Which of 11 crystals that contain hydrogen has a band gap of 4.89 eV, within 0.07 eV? We answer this by calculating the band gap with HSE06 in Quantum ESPRESSO, one candidate after the other. All structures were first relaxed with PBEsol and then used as they were.

The following table gives the known mean atomic mass of each candidate.

| candidate | structure | mean atomic mass (u) |
|---|---|---|
| BaCaFeH6 | F-43m | 26.59 |
| CsRbH2 | R-3m | 55.10 |
| BaSr5H3N3 | P31m | 51.71 |
| Mg2RuH6 | Fm-3m | 17.30 |
| NaH | rock salt | 12.00 |
| AgHF2 | R-3m | 36.72 |
| Li2PdH4 | I4/mmm | 17.76 |
| KHS | Pmc2_1 | 24.06 |
| KH | rock salt | 20.05 |
| Li2PtH4 | I4/mmm | 30.43 |
| LaAlH6 | R-3m | 21.49 |

Among crystals that contain hydrogen, a higher mean atomic mass has mostly gone with a smaller band gap in earlier results, and the search uses this to choose the next candidate. First up is Li2PdH4, with a result of 2.18 eV. Too low, so we choose a lower mean atomic mass. The next candidate is NaH (12.00 u), which gives 4.87 eV. That settles it after two runs: this crystal is the one we were looking for.